The task is to find the biaxial strain in the (111) plane at which the net spin moment per atom of Fe3RhN (Pm-3m) reaches 1.39 μB, within 0.01 μB. Calculations with PBE in GPAW answer it. The geometries were not relaxed in these runs. They had been relaxed with LDA before. Only -1.6, -0.8, 0, +0.8 and +1.6 % can be used. Other settings are not available for runs.

A first calculation at 0 % gives 1.43 μB. Too high so far. To find the direction, the next run is at +0.8 %. The result is 1.47 μB.

A linear estimate from the last two runs points to about −0.80 %. The closest setting that can be used is −0.8 %. The result there is 1.39 μB. This is within the tolerance. The search ends.